A crystal with a chosen lattice parameter a among crystals of space group Fmm2 that contain arsenic

One candidate at a time, PBE calculations in GPAW 26.7.0 give the lattice parameter a of 11 crystals of space group Fmm2 that contain arsenic, until one reaches 8.310 Å within 0.050 Å.

Each candidate's mean atomic mass is already available, as listed here.

```
candidate	mean atomic mass (u)
Ca4Li4SbAs2P	40.89
Al2Ga2SbAs3	67.49
Ni8BiSbAs6	78.11
Al3GaSb2As2	68.00
AlGaIn2As4	78.25
Al2GaInSb2As2	78.98
Cu3AsP2Cl2	49.80
Ca2Cd2SbAsI2	94.43
Al2Ga2AsP3	45.16
Al2Ga2Sb3As	79.20
Na3VAs2Cl2	42.58
```

Within crystals of space group Fmm2 that contain arsenic, earlier results link a higher mean atomic mass to a larger lattice parameter a in most cases. This points the search to the next candidate.

We begin with Al2Ga2Sb3As. Its lattice parameter a comes out as 8.624 Å.

The result is above the target. We turn to Al3GaSb2As2, whose mean atomic mass is lower at 68.00 u, and obtain 8.449 Å.

Since the value exceeds the target, Cu3AsP2Cl2 follows, with a lower mean atomic mass of 49.80 u. It yields 6.682 Å.

The last two results, joined by a straight line, reach the target at a mean atomic mass of about 66.57 u. Next comes Al2Ga2SbAs3, the closest left at 67.49 u, which gives 8.298 Å.

This crystal is therefore the one sought, and the search ends after four runs.